Search among films with (10-10) faces that contain nickel for a given work function

Target: a work function of 4.72 eV ± 0.06 eV. Candidates: 11 films with (10-10) faces that contain nickel. Method: PBEsol, Quantum ESPRESSO 7.5, one candidate per run.

Values of mean nearest-neighbour distance from earlier calculations are given for all candidates in the table below.

| candidate | crystal structure | film | mean nearest-neighbour distance (Å) |
|---|---|---|---|
| NiRu(10-10) | R-3m | 3.7 Å | 2.44 |
| InNi(10-10) | P6/mmm | 7.5 Å | 2.56 |
| CaNi2Si(10-10) | P6_3/mmc | 6.8 Å | 2.41 |
| CdNiSn2(10-10) | P-3m1 | 14.6 Å | 2.61 |
| LaZnNi(10-10) | P-62m | 12.3 Å | 2.66 |
| Mn2NiO3(10-10) | P-3m1 | 5.3 Å | 1.93 |
| FeNi(10-10) | R-3m | 3.6 Å | 2.38 |
| Ni6Cu2AuSn3(10-10) | P-3m1 | 10.9 Å | 2.49 |
| Ni2Ge(10-10) | P6_3/mmc | 10.3 Å | 2.35 |
| NiCu(10-10) | R-3m | 4.3 Å | 2.37 |
| Ni3Te4I2(10-10) | – | 10 Å, I at the surface | 2.55 |

Within films with (10-10) faces that contain nickel, the mean nearest-neighbour distance and the work function have so far tended to move in opposite directions, those with a larger mean nearest-neighbour distance mostly having a smaller work function. This informs the selection. The calculation of LaZnNi(10-10), as first candidate, yields 2.77 eV. Below target. Next: Ni2Ge(10-10), smaller mean nearest-neighbour distance (2.35 Å). Result: 4.86 eV. Linear estimate from the last two results: a mean nearest-neighbour distance of about 2.37 Å. The closest candidate left is NiCu(10-10), at 2.37 Å, which gives 4.95 eV. Deviation from the rule for NiCu(10-10): result further from target. The mean nearest-neighbour distance is not all that counts. Search continued. Since the value lies above the target, CaNi2Si(10-10) is chosen for its larger mean nearest-neighbour distance of 2.41 Å. Its result is 3.48 eV. This is too low, so a crystal with a smaller mean nearest-neighbour distance is taken next: FeNi(10-10), with 2.38 Å. It gives 4.68 eV. The crystal sought has thus been found, and the search is complete.